This example shows how to search for the biaxial strain in the (001) plane that brings the minimum direct gap of LiInO2 (I4_1/amd) to 2.548 eV, within 0.004 eV. Each run is a PBEsol calculation in VASP. Only the following settings are available for the runs: -3, -1.5, 0, +1.5 and +3 %.

Our first calculation is at 0 %. The result is 2.538 eV.

This is below the target. To see which way to move, we need a second run, so we try +3 % and get 2.363 eV.

The result moved away from the target, so we turn round and try -1.5 %, which gives 2.560 eV.

Between the neighbouring settings -1.5 % and 0 %, the result passes the target of 2.548 eV, yet neither lands within the tolerance. The search therefore ends without a match. The nearest result is 2.538 eV, for 0 %, and interpolating in a straight line puts the target at about -0.7 %.